Search over pressure for ZrNbPb2O6 (P4/mmm), target volume per atom 13.1 Å³ within 0.1 Å³, using r2SCAN in VASP 6.6.1. Settings other than 0, 4, 8 and 12 GPa cannot be run.

First run at 0 GPa: 13.9 Å³.

The value is too high. Since pressure lowers the volume per atom, the next setting is 8 GPa, which gives 13.4 Å³.

A straight line through the last two results points to about 12.8 GPa. 12 GPa is the nearest setting and gives 13.1 Å³.

The target of 13.1 Å³ is met within tolerance, so the search stops here.